**Solution: tuning the in-plane stress of AlCoRuSn (P4mm) through the biaxial strain in the (001) plane**

I search for the biaxial strain in the (001) plane at which the in-plane stress of AlCoRuSn (P4mm) comes to −3.0 GPa, accepting a deviation of 0.6 GPa. Each run is a PBE calculation in GPAW. For the calculations, I am limited to -2, -1, +1 and +2 %.

I start at −2 %, which gives −5.8 GPa. So far the value is too low. From physics, more stretching needs more tensile stress. I therefore continue with −1 %, and the result is −3.1 GPa. With this I have met the target of −3.0 GPa after two runs.